The question is which of 11 crystals of space group C2/m has a minimum direct gap of 2.592 eV, within 0.100 eV. I calculated the minimum direct gap one candidate at a time with HSE06@PBE in GPAW. I took the crystal structures from an earlier relaxation with PBEsol and did not relax them again. These are the candidates and their mean atomic mass, which I already had.

```
candidate   mean atomic mass (u)
SiGe3O8                    31.16
Hg6Si2O7                   91.45
Ba2LaAg5S6                 81.81
LaTaO4                     63.98
LiZr2BiO6                  49.44
Rb2TeO3                    57.76
HfSn3O8                    55.22
Pb7Te6Se                  163.93
HfSi2GeO8                  36.27
ZrSiGe2O8                  32.71
Ba2LaAg5O6                 74.92
```

In earlier results for crystals of space group C2/m, the ones with a higher mean atomic mass mostly had a smaller minimum direct gap, which is what I used here. The first candidate is HfSn3O8, and its minimum direct gap comes out as 3.707 eV. With the value too high, the next candidate is Ba2LaAg5S6, with a higher mean atomic mass (81.81 u). It yields 2.607 eV. This crystal is the one I was searching for.